**Choice of share of Mg replaced by Zn for a set formation energy of Mg4Te2SeS (Pm)**

This entry seeks the share of Mg replaced by Zn at which Mg4Te2SeS (Pm) has a formation energy of -0.6165 eV/atom. A deviation of 0.0300 eV/atom is accepted. The runs use AM05 in SIESTA. Only the settings 0, 25, 50, 75 and 100 % are available for runs.

The search starts at 50 %. The value there is -0.7055 eV/atom. This is too low. One run does not show which way to go. A second run at 25 % gives -0.8499 eV/atom. Drawing a straight line through the last two results gives about 65 %. The closest setting available is 75 %. It yields -0.5636 eV/atom. Between 50 % and 75 % there is no further setting. Their results enclose the target of -0.6165 eV/atom. Each misses the tolerance. The best available result is -0.5636 eV/atom, from 75 %. Interpolating linearly gives about 66 % for the target.